The aim was to find the biaxial strain in the (111) plane at which the volume per atom of Li3TlTe3 (Pm-3m) reached 32.122 Å³, within 0.020 Å³. This was determined by calculations with MACE-MPA-0 in MACE. Only the settings -0.5, 0, +0.5 and +1 % were open to calculation.

The first run, at 0 %, gave 31.875 Å³. The result up to this point was too low. Because stretching a crystal usually gives it more volume, the setting was changed to +1 %. This gave 32.122 Å³. The target of 32.122 Å³ was thereby met within the tolerance, and the search ended after two runs.